Among 13 crystals of four elements, a crystal with a Debye temperature of 342 K is sought, within a tolerance of 10 K. Each candidate is calculated in turn, with PBEsol in the unnamed code.

The volume per atom of each candidate is known from earlier calculations and is listed below.

```
candidate    structure  volume per atom (Å³)
Ta2WMoN4          Pmm2                10.301
ZnCd3Te2Se2       Cmm2                29.446
AlIn2BP4            Cm                20.140
TiTaMoP3          P3m1                14.795
HfZn2SiO6           R3                 9.938
Li2Al2SeS3          C2                20.342
Al4SbAsP2        I-42m                22.986
Ba2ZrPbO6       P4/mmm                15.079
VMoSi2C4          P3m1                11.026
Al2CuAsTe2       I-4m2                25.438
Ti2SnPbO6       P4/mmm                11.950
ScInCu2O4         C2/m                13.129
AlGaInP3            Cm                21.883
```

Earlier results for crystals of four elements show that those with a larger volume per atom mostly have a lower Debye temperature. This trend guides the choice of candidates here.

The first calculation, for ScInCu2O4, yielded 379 K.

The value lies above the target. The next calculation was for Ba2ZrPbO6, which has a larger volume per atom (15.079 Å³), and the result was 446 K.

Against expectation, Ba2ZrPbO6 gave a result further from the target. The volume per atom does not account for everything, and the search goes on. As the value is too high, the search moved to a larger volume per atom, choosing Li2Al2SeS3 (20.342 Å³). The calculation gave 348 K.

This identifies the crystal in question, and no further candidates were examined.